Which of 15 crystals of three elements has a density of 3.16 g/cm³, within 0.30 g/cm³? The density is calculated with PBE in VASP 6.6.1, one candidate at a time. The mean atomic mass of each candidate is already known and is listed below.

| candidate | mean atomic mass (u) |
|---|---|
| Ge2SeS (P4/mmm) | 64.07 |
| MgAl3B8 (Pmmm) | 15.98 |
| Sr2SeS (P4/mmm) | 71.57 |
| ZrWN2 (P-6) | 75.77 |
| CsFe2Se3 (Cmcm) | 80.25 |
| TiTaAg2 (P4/mmm) | 111.14 |
| HfPtSi2 (Pmn2_1) | 107.44 |
| LuTlO2 (R-3m) | 102.84 |
| TaSiGe (Fdd2) | 93.89 |
| TiFeO3 (R-3) | 30.34 |
| AlCu2Ru (P4/mmm) | 63.79 |
| Ga7As6P (R3m) | 69.18 |
| GaInSb2 (Pmc2_1) | 107.02 |
| Co2Ni3Si10 (C2/m) | 38.32 |
| Li2AuF3 (I4/mmm) | 44.64 |

In earlier results for crystals of three elements, a higher density is mostly found together with a higher mean atomic mass. This helps in picking the next candidate.

Starting with Ge2SeS, the calculation gives 4.96 g/cm³.

This is too high, so a crystal with a lower mean atomic mass is next: Li2AuF3, whose mean atomic mass is 44.64 u. It gives 5.38 g/cm³.

Against the rule of thumb, Li2AuF3 took the result further from the target. The mean atomic mass is therefore not all that matters, and the search proceeds. With the value too high, a candidate with a lower mean atomic mass follows. MgAl3B8, whose mean atomic mass is 15.98 u, gives 3.05 g/cm³.

This is the crystal sought, since its result meets the target of 3.16 g/cm³.